Strain normal to the plane of Si3GeSn2 (Imm2) as a function of biaxial strain in the (001) plane

To locate the biaxial strain in the (001) plane that brings the strain normal to the plane of Si3GeSn2 (Imm2) to 1.52 % (tolerance 0.20 %), we carried out a series of LDA calculations with CP2K. Calculations are available only at the following settings: -2, -1, +1 and +2 %.

At +2 %, the calculation gives -1.70 %. Because a crystal that is stretched in a plane usually gets thinner across it, a value that is too low indicates on which side the target lies. The next run was therefore made at +1 % and yielded -0.84 %. A linear estimate from the last two results places the target near -1.7 %. At the closest available setting, -2 %, we obtain 1.66 %. This lies within the tolerance of the target value, and the search therefore stops here.

The calculations described above are listed in the following table in the order in which they were performed.

| strain (%) | normal strain (%) |
|---|---|
| 2 | -1.70 |
| 1 | -0.84 |
| -2 | 1.66 |